# Search of crystals that contain cadmium for a given Fermi velocity

Search across 11 crystals that contain cadmium. Target Fermi velocity: 12.28 ×10⁵ m/s ± 0.40 ×10⁵ m/s. Each candidate is run with PBE in Quantum ESPRESSO 7.5. Structures were relaxed beforehand with PBEsol.

Mean atomic mass is already known for all candidates:

```
candidate	structure	mean atomic mass (u)
ZnCd2Pt	P4/mmm	121
CdHg	WC type	156
CdCoB2	Amm2	48
ZnCd	WC type	89
CdTe	rock salt	120
CdCoO2	P-4m2	51
CdGeSbP	R3m	84
ZnCdTeSe	R3m	96
HgCdTe2	P4/mmm	142
LaCdCuPd	F-43m	105
CdPbSbP	R3m	118
```

Earlier results on crystals that contain cadmium show a trend: where mean atomic mass is higher, Fermi velocity is mostly higher. Candidates are chosen with this in mind. The first crystal calculated is CdCoB2, with a Fermi velocity of 2.96 ×10⁵ m/s. This lies below the target. A crystal with a higher mean atomic mass is tried next: ZnCd2Pt, at 121 u. The result is 9.74 ×10⁵ m/s. A straight line through the last two results puts the target at a mean atomic mass of about 148 u. Closest remaining: HgCdTe2 (142 u), giving 7.13 ×10⁵ m/s. HgCdTe2 moves away from the target despite its mean atomic mass. The rule of thumb is only rough. Result too low. Next candidate CdHg, mean atomic mass 156 u, higher than before. Result 12.13 ×10⁵ m/s. 12.13 ×10⁵ m/s for CdHg is within tolerance. Four runs in all.